Among 12 crystals that contain tantalum, I look for one whose density of states near the Fermi level is 0.855 states/eV per atom within 0.010 states/eV per atom. Each candidate gets its own r2SCAN+SOC calculation in the unnamed code.

The mean atomic mass of all candidates is known beforehand. It is given in the following table.

| candidate | mean atomic mass (u) |
|---|---|
| TaMo3N4 (P-3m1) | 65.60 |
| TaAl2 (P6_222) | 78.30 |
| TaWGe (P4/nmm) | 145.81 |
| TaNb2Ge6 (C222) | 89.17 |
| ZrTaSi (Fmmm) | 100.09 |
| Ta2Al3Pt (R-3m) | 106.32 |
| Ta2VCN2 (Pm) | 75.48 |
| HfTaMoC3 (Imm2) | 81.90 |
| TiTa2Ru3 (P4/mmm) | 118.83 |
| TaInS2 (P-6m2) | 89.97 |
| TiTa3C4 (Pmmm) | 79.85 |
| ZrTaCu2 (P-6m2) | 99.82 |

In earlier results for crystals that contain tantalum, the density of states near the Fermi level was mostly higher when the mean atomic mass was higher. This guides the search.

My first run is for TaMo3N4, and the result is 0.347 states/eV per atom.

The result is below the target. Next is TiTa2Ru3, with a higher mean atomic mass of 118.83 u, which gives 0.857 states/eV per atom.

With this crystal the search is complete after two runs.